The aim is to determine the biaxial strain in the (0001) plane at which the minimum direct gap of BN (R3m) reaches 4.629 eV to within 0.010 eV. The question is addressed through calculations with LDA in FLEUR. Structural relaxation had been carried out beforehand with r2SCAN+rVV10, and the resulting structures were used without further change. Runs were possible at -1, 0, +1 and +2 % only, and the discussion below is confined to these settings.

As a starting point, the calculation at 0 % gives 4.551 eV. The value lies below the target. To establish the direction of the dependence, the calculation is repeated at −1 %, where the result is 4.623 eV. As this value is within the tolerance of the target, the search is concluded, having required two runs in total.